### A numerical search through films with (11-20) faces for a wanted electron affinity

Which of 10 films with (11-20) faces has an electron affinity of 2.86 eV, within 0.05 eV? I calculate the electron affinity candidate by candidate with LAK in VASP. For the structures, I used those obtained earlier by relaxation with PBEsol.

Known values of the band gap, from earlier calculations, for each candidate:

| candidate | crystal structure | film | band gap (eV) |
|---|---|---|---|
| Ga5Sb2As2P(11-20) | R3m | 8.2 Å | 1.158 |
| MgCd4Te2Se3(11-20) | R3m | 4.4 Å | 2.502 |
| Pb2SeS(11-20) | R-3m | 4.2 Å | 1.966 |
| AlGaSbP(11-20) | P3m1 | 8.2 Å | 1.565 |
| CaMgTe2(11-20) | P3m1 | 7.1 Å | 2.894 |
| AlGaPN(11-20) | P3m1 | 3.5 Å | 2.990 |
| ZnHg4Se5(11-20) | R3m | 4.3 Å | 1.586 |
| Sn2SeS(11-20) | R-3m | 8.3 Å | 1.081 |
| MgTe(11-20) | – | 9 Å, Te at the surface | 3.459 |
| Cs2BrCl(11-20) | R-3m | 5.0 Å | 4.822 |

I guide the choice by a trend seen in earlier results for films with (11-20) faces: those with a larger band gap mostly have a smaller electron affinity.

I start with MgTe(11-20). Its electron affinity comes out as 2.76 eV.

With the result below the target, I go to a smaller band gap and calculate AlGaPN(11-20) (2.990 eV). It gives 2.89 eV.

With this crystal the target is met, and I end the search after two runs.